### Crystals of two elements: picking a crystal with the desired density

The task is to find, among 11 crystals of two elements, one whose density is 3.997 g/cm³ within 0.200 g/cm³. The density comes from MACE-MPA-0 calculations in MACE 0.3.16, run for one candidate at a time. The following list gives the mean atomic mass of each candidate, known in advance.

| candidate | structure | mean atomic mass (u) |
|---|---|---|
| ScPd | CsCl type | 75.69 |
| Ni3Pt | R-3m | 92.79 |
| LiCd3 | Cu3Au type | 86.04 |
| LiZn | I4_1/amd | 36.16 |
| SiGe | Amm2 | 50.36 |
| MnSi | CsCl type | 41.51 |
| ScAl3 | Cu3Au type | 31.48 |
| Fe7Co | C2/m | 56.23 |
| CoCu5 | C2/m | 62.78 |
| NiCu3 | Cmmm | 62.33 |
| PdS | NiAs type | 69.24 |

Among crystals of two elements, a higher mean atomic mass has mostly gone with a higher density in earlier results, so the next candidate is chosen accordingly.

I started with CoCu5 and got a density of 8.813 g/cm³. Too high. The next candidate is ScAl3, whose mean atomic mass is lower at 31.48 u, and it gives 3.021 g/cm³. Linearly, the last two results point to a mean atomic mass near 36.75 u. The next candidate is LiZn, whose mean atomic mass of 36.16 u is nearest, and it gives 4.095 g/cm³. That is within the tolerance, so this crystal is the one being looked for.